## Memo: which of the films that contain calcium meets the wanted ionisation energy

The question is which of 8 films that contain calcium has an ionisation energy of 8.740 eV, within 0.200 eV. I calculate the ionisation energy with HSE06@PBE in GPAW 26.7.0, one candidate at a time. The crystal structures were relaxed beforehand with r2SCAN. The candidates and their band gaps, taken from earlier calculations, are listed below.

```
candidate,crystal structure,film,band gap (eV)
CaSO4(100),Cmcm,10.5 Å,7.47
CaClF(11-20),P6_3/mmc,3.9 Å,7.42
CaLaAlO4(100),I4mm,9.3 Å,4.16
Ca2ZnN2(100),I4/mmm,3.6 Å,1.25
SrCaOsH6(110),F-43m,10.4 Å,3.05
CaLiN(010),Pnma,3.6 Å,1.07
CaCl2(010),Pnnm,9.6 Å,6.75
CaZnBiF(100),P4/nmm,8.4 Å,0.55
```

Among films that contain calcium, a larger band gap has mostly gone with a higher ionisation energy in earlier results, so I chose the next candidate on that basis. For CaLaAlO4(100), the first candidate, I get 5.565 eV. Below the target, so next comes CaSO4(100), whose band gap is larger at 7.47 eV. It gives 8.719 eV. This crystal meets the criterion, so I stopped after two runs.